I looked among 13 films with (110) faces that contain silver for a surface energy of 0.998 J/m², within 0.030 J/m². The surface energy was calculated for one candidate after another, with EAM in LAMMPS 22 Jul 2025.

For each candidate, the mean nearest-neighbour distance is already known from earlier calculations. I collect these values in the following table.

```
candidate,crystal structure,film,mean nearest-neighbour distance (Å)
Al3Ag(110),P2/c,14.3 Å,2.807
TaCo2Ag(110),Heusler,4.3 Å,2.559
AgW4(110),I4/mmm,9.1 Å,2.713
AgPb(110),CsCl type,10.3 Å,3.025
ZrAg5(110),P4/mmm,4.1 Å,2.837
MgAg2(110),C2/m,11.9 Å,2.850
AlCoAgPt(110),F-43m,6.4 Å,2.540
Ag5Au4(110),I4/mmm,6.1 Å,2.793
Cu2AgPt(110),Pmm2,6.6 Å,2.565
CoAg(110),P4/nmm,7.7 Å,2.519
CoCuAg2(110),P4mm,5.8 Å,2.544
Ag(110),fcc,8.8 Å,2.822
Al2CuAg(110),P4mm,9.9 Å,2.705
```

For films with (110) faces that contain silver, earlier results indicate that a larger mean nearest-neighbour distance mostly goes with a smaller value of surface energy, and I chose the candidates with this in mind.

For the first candidate, AlCoAgPt(110), the surface energy is 1.383 J/m².

That is too high, so I turned next to a crystal with a larger mean nearest-neighbour distance: Al2CuAg(110), whose mean nearest-neighbour distance is 2.705 Å. It gives 1.135 J/m².

A straight line through the last two results puts the target at a mean nearest-neighbour distance of about 2.796 Å. Of the remaining candidates, Ag5Au4(110) comes nearest, at 2.793 Å. It gives 1.213 J/m².

Here the result for Ag5Au4(110) went against the rule of thumb, away from the target. Since the mean nearest-neighbour distance does not settle it, the search continues. Since the result is too high, the next candidate has a larger mean nearest-neighbour distance. I chose MgAg2(110) (2.850 Å), which gives 0.797 J/m².

A straight line through the last two results puts the target at a mean nearest-neighbour distance of about 2.822 Å. Of the remaining candidates, Ag(110) comes closest (2.822 Å), and it gives 1.017 J/m².

So this is the crystal that the search was meant to find, reached after five runs.